## Finding the share of Ca replaced by Sr that gives Ca3SbN (Pm-3m) a chosen formation energy

Our task is to find the share of Ca replaced by Sr for which the formation energy of Ca3SbN (Pm-3m) comes to −1.05 eV/atom, allowing a deviation of 0.01 eV/atom. The calculations are done with LAK in VASP. The calculations can only be run at the following settings: 0, 33.3, 66.7 and 100 %.

We begin at 33.3 % and obtain −1.08 eV/atom.

We are below the target. To learn which way to go, we need a second run, and at 0 % it gives −1.15 eV/atom.

That moved us away from the target. We therefore go to the other side, to 66.7 %, and get −1.05 eV/atom.

That is close enough to the target of −1.05 eV/atom, and no further runs were needed. In total the search took three runs.

The table below lists every run described above, in the order in which it was made.

| share replaced (%) | formation energy (eV/atom) |
|---|---|
| 33.3 | −1.08 |
| 0 | −1.15 |
| 66.7 | −1.05 |